Which of 8 crystals of space group R3m that contain sulfur has a band gap of 0.9 eV, within 0.1 eV? We calculate the band gap one candidate at a time with revPBE in FLEUR. Prior relaxation of the structures used PBEsol. For all candidates, the mean atomic mass is available beforehand:

```
candidate   mean atomic mass (u)
MgZn4Se2S3                  54.0
GeSnSeS                     75.6
Hg2SnPb2S5                 109.5
SnSeS                       76.6
MgCdSeS                     61.9
Cd2SnPb2S5                  91.8
Hg2SeS                     128.1
Cd2SeS                      84.0
```

For crystals of space group R3m that contain sulfur, a smaller band gap has mostly been found together with a higher mean atomic mass, and the selection relies on this.

First, Hg2SeS is calculated, yielding 0.0 eV. This is too low, so a crystal with a lower mean atomic mass follows: Cd2SnPb2S5, with 91.8 u. It gives 0.7 eV. A straight line through the last two results puts the target at a mean atomic mass of about 81.4 u. Of the remaining candidates, Cd2SeS comes nearest (84.0 u) and gives 0.9 eV. After three runs, Cd2SeS satisfies the target with a value of 0.9 eV.